Among 11 crystals of space group P-62m that contain phosphorus, one with a mean nearest-neighbour distance of 2.9529 Å, within 0.0400 Å, was sought. Each candidate was calculated in turn with LDA in SIESTA 5.4.2.

Each candidate's mean atomic mass was known beforehand, as listed here.

| candidate | mean atomic mass (u) |
|---|---|
| AlB5P6 | 22.2 |
| BaNaP | 63.8 |
| NaSrP | 47.2 |
| MgAgP | 54.4 |
| Ni6Ge2P | 58.7 |
| NaCaP | 31.3 |
| InB5P6 | 29.6 |
| ZrRuP | 74.4 |
| ScRuP | 59.0 |
| ScB5P6 | 23.7 |
| MgAuP | 84.1 |

The choice of the next candidate was guided by earlier results for crystals of space group P-62m that contain phosphorus: in these, a higher mean atomic mass was mostly found together with a larger mean nearest-neighbour distance. The search began with NaCaP, whose mean nearest-neighbour distance came out as 2.8483 Å. Being too low, this pointed to a crystal with a higher mean atomic mass. The choice was NaSrP, with 47.2 u, and it gave 2.9535 Å. The search ended here, since this crystal was the one being looked for.